This search determines the pressure that brings the mean nearest-neighbour distance of GaIn5As6 (P-4m2) to 2.589 Å, within 0.001 Å. Calculations use r2SCAN and are performed in VASP. Runs are available only at the following settings: 0, 0.5, 1 and 1.5 GPa.

At 0 GPa, the calculated value is 2.604 Å.

As pressure usually brings the atoms closer together, a value that is too high indicates on which side to continue. The next run uses 0.5 GPa and yields 2.596 Å.

A straight line through the last two runs reaches the target at about 0.94 GPa. The nearest available setting is 1 GPa, which gives 2.589 Å.

The search is terminated: the tolerance is satisfied after three runs.